**Locating the pressure at which Si3GeSnC3 (Pm) reached the desired lattice parameter a**

For Si3GeSnC3 (Pm), the aim was to find the pressure at which the lattice parameter a came to 5.7693 Å, to within 0.0040 Å. This was done by calculations with CHGNet 0.3.0, using the chgnet package. No settings other than 0, 2.5, 5, 7.5 and 10 GPa could be used for the runs.

The value obtained in the first run, at 7.5 GPa, was 5.7425 Å.

So far the result had been too low. It is known that pressure usually shortens the lattice parameters. The search therefore moved to 5 GPa, and this gave 5.7669 Å. The result was therefore close enough to the target of 5.7693 Å, and no further runs were made.